Target effective hole mass within crystals that contain aluminium

The search covers 11 crystals that contain aluminium. Its aim is an effective hole mass of 1.6 mₑ, within 0.1 mₑ. Each step is one calculation with revTPSS in VASP. The crystal structures had been relaxed beforehand with PBE.

Earlier calculations provide the band gap for all candidates. The table gives them.

```
candidate	structure	band gap (eV)
LuYAl2O6	P-3m1	3.551
AlGa2In3P6	Pm	1.095
Sc2AlInN4	Cm	1.331
Al2GaInSb4	P1	0.407
ScAl2BN4	P3m1	2.337
Ga3AlN4	Pm	2.092
Li2Al2SiGe3O12	P1	3.767
Al2InBN4	P3m1	0.998
Al3As2P	P3m1	1.399
AlGaSbAs	R3m	0.456
Al2GaBN4	P3m1	3.244
```

Among crystals that contain aluminium, a larger band gap mostly goes with a larger effective hole mass. This rule comes from earlier results. It is used to pick the next candidate. For AlGa2In3P6, the first candidate, the effective hole mass is 0.2 mₑ. The result falls short. Next comes LuYAl2O6, with a larger band gap of 3.551 eV. The calculation gives 1.1 mₑ. This is below the target. The next candidate should have a larger band gap. The choice is Li2Al2SiGe3O12 (3.767 eV), which gives 2.4 mₑ. No match was found. For the wanted crystal, the band gap should lie between 3.551 eV and 3.767 eV. This follows from the results so far and from the rule that guided the search. No candidate left untried falls between these values. The result nearest to this range was that of LuYAl2O6, at 1.1 mₑ.